The question addressed here is which biaxial strain in the (10-10) plane gives BN (wurtzite) a volume per atom of 6.15 Å³, with a tolerance of 0.02 Å³. The answer is obtained from PBE calculations in VASP 6.6.1. Runs can be carried out at -1, 0, +1 and +2 % only.

The first run, at 0 %, gives 5.97 Å³. At this stage the result is too low. It is known that stretching a crystal usually gives it more volume. The search therefore moves to +2 %, where the calculated value is 6.19 Å³. The runs at 0 % and +2 % fall on opposite sides of the target. The next run, at +1 % between them, gives 6.08 Å³. Since +1 % and +2 % are neighbours and their results fall on either side of 6.15 Å³ without meeting the tolerance, no further setting remains to be tried. Of the two, +2 % comes closest, with 6.19 Å³. Interpolating linearly gives an estimate of about +1.6 %.